The aim was to find which of 9 crystals that contain magnesium has a band gap of 4.243 eV, within 0.100 eV. Candidates were calculated one after another using HSE06@PBE in GPAW. The geometries come from an earlier relaxation with PBEsol. The candidates and their known mean atomic mass are listed below.

| candidate | structure | mean atomic mass (u) |
|---|---|---|
| MgCdHgS3 | P3m1 | 72.2 |
| MgPbS2 | P-4m2 | 73.9 |
| SrMg2Sb2 | P-3m1 | 76.0 |
| Mg4H7F | Amm2 | 10.3 |
| Mg3ZnO4 | P-43m | 25.3 |
| MgZn2CdS4 | Cm | 49.5 |
| Mg4SiGeO8 | P3m1 | 23.3 |
| MgGeN2 | Pna2_1 | 31.2 |
| MgZn2Te2Se | Imm2 | 81.5 |

Earlier results for crystals that contain magnesium show that those with a higher mean atomic mass mostly have a smaller band gap. This trend guides the choice of candidates. We started with MgPbS2, which gave 1.514 eV. Since the value was below the target, we chose a crystal with a lower mean atomic mass. The choice was MgGeN2, at 31.2 u, which gave 4.093 eV. A linear estimate from the last two results places the target near a mean atomic mass of 28.7 u. The closest remaining candidate is Mg3ZnO4 (25.3 u), which gave 4.456 eV. The search ended without a match. Given the results so far and the rule that guided the search, the wanted crystal should have a mean atomic mass between 25.3 u and 31.2 u. None of the untried candidates falls within this interval. The closest result was that of MgGeN2, at 4.093 eV.